The aim is to find which of 12 crystals that contain nitrogen has a density of 12.07 g/cm³ to within 0.40 g/cm³. Candidates are taken one at a time and calculated with PBEsol in the unnamed plane-wave code.

For every candidate we already know the mean atomic mass, as listed below.

```
candidate          mean atomic mass (u)
ScAl15N16 (P3m1)                     21
AlN (wurtzite)                       20
AlN (Pm-3n)                          20
Hf2N (P4_2/mnm)                     124
Mo2N (R-3m)                          69
YN2 (P6/mmm)                         39
Al3In5N8 (Cm)                        48
GdN (zinc blende)                    86
Si3N4 (P31c)                         20
HfN (Cmcm)                           96
BN (wurtzite)                        12
Si3N4 (P6_3/m)                       20
```

In crystals that contain nitrogen, as earlier results show, the density is mostly higher when the mean atomic mass is higher. This served as our guide in the search.

The search begins with AlN (wurtzite). Its density is 3.25 g/cm³.

The last result falls short, so we go to HfN, where the mean atomic mass is higher (96 u). The calculation gives 12.19 g/cm³.

Since this crystal meets the target, we stop here.